# The density of InAlN2 (P3m1) as the strain along [0001] under uniaxial stress is varied

In this exercise we ask at which strain along [0001] under uniaxial stress the density of InAlN2 (P3m1) reaches 5.29 g/cm³, within 0.01 g/cm³. We answer the question with MACE-MPA-0 calculations in MACE 0.3.16. The set of possible settings is fixed: runs can be made at -3, -1.5, 0, +1.5 and +3 %, but not at any other value.

We begin with a run at 0 %, which gives 5.32 g/cm³.
Our current result is too high, and we know that stretching a crystal usually lowers its density. This tells us which side of the range to search, and the next run, with +1.5 %, gives 5.28 g/cm³.
This result is within the tolerance, which completes the search.
An interpolation between the runs places the exact value of 5.29 g/cm³ at about +1.13 %.